# Looking among crystals of four elements for one with a given minimum direct gap

Here the task is to pick, out of 16 crystals of four elements, one whose minimum direct gap is 1.41 eV, within 0.05 eV. Each candidate is run separately with LDA in CP2K 2026.2. For the structures themselves, a prior relaxation with PBE+D3(BJ) was used. The table lists the known mean atomic mass for each candidate.

```
candidate    structure  mean atomic mass (u)
BiSb3Te3S3         R3m                   105
Al4TeSe2S         P3m1                    53
ScSb3Te2Se4        R3m                    98
Ga2In4Se5S          Cm                    85
In3TeSeS            Cm                    97
Al4TeSeS2         P3m1                    47
Mo4TeSe4S3          Pm                    77
Mg2CdSn3O6        P4mm                    51
Ga3InSe3S         P3m1                    74
Mo2TeSe2S         P3m1                    85
InSbTeSe2          R3m                   104
GaIn5Se5S           Cm                    89
YAgH4O4           P2/m                    26
Na2Tl2Br2O      I4/mmm                    90
GaInSeS             Pm                    74
Al3GaB4N8         Pmm2                    19
```

For crystals of four elements, earlier results suggest that a higher mean atomic mass usually comes with a smaller minimum direct gap, so the choice follows that trend.

A first run on GaIn5Se5S yields 0.23 eV. That is too low, so a crystal with a lower mean atomic mass comes next: YAgH4O4, whose mean atomic mass is 26 u. It gives 1.43 eV. With that, the search is over, since this crystal meets the target within tolerance.